The aim is to find, among 12 crystals of space group Cmcm, one with a volume per atom of 13.26 Å³ within 0.80 Å³. Candidates are calculated one at a time with PBEsol in VASP. For all candidates the mean atomic mass is known in advance, as listed here.

| candidate | mean atomic mass (u) |
|---|---|
| NaCoF3 | 27.78 |
| LaSn4 | 122.75 |
| BaSi | 82.71 |
| NaBBr4 | 58.90 |
| YBi2 | 168.96 |
| LaCN2F | 39.59 |
| Ni3SiGe | 55.36 |
| CsCuSe2 | 88.60 |
| Hf3AlC | 114.89 |
| Mg3VN3 | 23.70 |
| CrHSe2 | 52.74 |
| FeNi2 | 57.74 |

Earlier results for crystals of space group Cmcm show that those with a higher mean atomic mass mostly have a larger volume per atom. This guides the choice of candidates.

The first candidate is CrHSe2, whose volume per atom comes out as 18.14 Å³. As the value is above the target, NaCoF3 is tried next, having a lower mean atomic mass (27.78 u). It yields 11.12 Å³. The last two results, joined by a straight line, point to a mean atomic mass near 35.39 u. The closest remaining candidate, LaCN2F (39.59 u), gives 12.91 Å³. With the target at 13.26 Å³, this result is close enough, and the search concludes with this crystal.